**On the transverse speed of sound of crystals that contain sulfur and the choice of a crystal with a set value**

To find which of 12 crystals that contain sulfur reaches a transverse speed of sound of 2.66 km/s to within 0.04 km/s, candidates were calculated in turn using PET-OMat-S as implemented in UPET.

Earlier calculations give the mean nearest-neighbour distance for each candidate, as shown below.

| candidate | mean nearest-neighbour distance (Å) |
|---|---|
| Sn6Pb2Te2Se5S (Pm) | 2.803 |
| Mg3HgSe2S2 (Cmm2) | 2.526 |
| GeSnTeS (R3m) | 2.797 |
| Mg3Ag2S4 (P-43m) | 2.544 |
| Cd2HgSeS2 (P3m1) | 2.596 |
| Li6Sb2Se5S (P1) | 2.554 |
| MgZnCd2S4 (P3m1) | 2.464 |
| Cd10Te3Se5S2 (Pm) | 2.679 |
| Cd2SnS3 (P-3m1) | 2.792 |
| Cd3SnS4 (Cmmm) | 2.763 |
| HfVS4 (Pc) | 2.418 |
| Ni3SeS (R3) | 2.284 |

For crystals that contain sulfur, earlier calculations indicate that the transverse speed of sound is mostly lower where the mean nearest-neighbour distance is larger. The search made use of this.

1. The initial candidate, Mg3HgSe2S2, has a calculated transverse speed of sound of 2.01 km/s.
2. The value being too low, the search turns to Ni3SeS, which has a smaller mean nearest-neighbour distance (2.284 Å). Its calculated value is 2.63 km/s.

This crystal is therefore the one that was sought, and the search ended there.